Among 12 crystals of space group P4/mmm, I looked for one with a longitudinal speed of sound of 3.680 km/s within 0.200 km/s, calculating the longitudinal speed of sound with PET-OMat-S in UPET for one candidate at a time. Earlier calculations provide the volume per atom for each of the candidates. These values are collected in the table below.

| candidate | volume per atom (Å³) |
|---|---|
| YScN2 | 13.233 |
| Mn2CdSi | 14.030 |
| Zr2HfTiN4 | 11.482 |
| Sc5NiAg4 | 19.377 |
| Sc3AlCu2 | 17.962 |
| Ba2TaSbO6 | 15.567 |
| In4CoPd | 21.233 |
| La2ZnPd | 25.899 |
| Fe2PtRu | 13.174 |
| Ti2AlMo | 16.204 |
| TiNb2N3 | 10.632 |
| AlFeNi2 | 11.687 |

Earlier results for crystals of space group P4/mmm show that those with a larger volume per atom mostly have a lower longitudinal speed of sound. I used this trend to guide the choice of candidates.

The search opened with Sc3AlCu2, which yielded 5.529 km/s. This is too high, so I turned to a crystal with a larger volume per atom: In4CoPd, whose volume per atom is 21.233 Å³. It gave 3.578 km/s. The crystal thus meets the criterion, and the search was complete after two runs.